### Search among crystals of the NiAs type for a set density

Task: find which of 12 crystals of the NiAs type has a density of 7.24 g/cm³, within 0.10 g/cm³. The density is calculated for one candidate at a time, with PET-OMat-S in UPET.

The table lists the known mean atomic mass of each candidate.

```
candidate  mean atomic mass (u)
TiTe                       87.7
SnBi                      163.8
PbS                       119.6
NiB                        34.8
TiBi                      128.4
NiGe                       65.7
VAs                        62.9
TiAs                       61.4
CoS                        45.5
TiSb                       84.8
PbTe                      167.4
ZnIr                      128.8
```

The choice follows a trend seen in earlier results. For crystals of the NiAs type, those with a higher mean atomic mass mostly have a higher density. Run 1 is TiSb. The density comes out at 6.31 g/cm³. The value falls short. A crystal with a higher mean atomic mass should help. PbS, at 119.6 u, gives 7.24 g/cm³. This crystal fits the target 7.24 g/cm³. The search ends here, after two runs.